Finding the strain along [001] under uniaxial stress that gives Nb3Si (Pm-3n) a chosen density

At which strain along [001] under uniaxial stress does the density of Nb3Si (Pm-3n) reach 7.86 g/cm³ within 0.01 g/cm³? Determined by calculations with PBEsol in ABINIT. Only the settings 0, +0.8, +1.6 and +2.4 % are available for runs.

At +0.8 %: 7.83 g/cm³.
As stretching a crystal usually lowers its density, a value that is too low points to 0 %. That run gives 7.86 g/cm³.
The search is complete after two runs, as this result lies within tolerance.